Finding the right pressure for the shortest interatomic distance of CoPdO2 (R-3m)

Our aim was to tune the pressure until the shortest interatomic distance of CoPdO2 (R-3m) came within 0.005 Å of 1.839 Å. All runs were done in the unnamed code with r2SCAN. The runs were limited to -2, -1, 0, 1.8, 9, 18, 30, 45 and 60 GPa, so no other settings were available to us.

At 0 GPa, the result is 1.893 Å. Our current value is too high. From physics we expect that pressure usually brings the atoms closer together. Following that, we chose 1.8 GPa, and it gave 1.888 Å. Following a straight line through the two latest points, the target should be at roughly 19.4 GPa. At 18 GPa, the closest setting available, we get 1.855 Å. Drawing a straight line through the last two results puts the target near 25.9 GPa, so we ran the closest available setting, 30 GPa, and got 1.836 Å. We stopped here, since this result is within the tolerance. In total the search took four runs.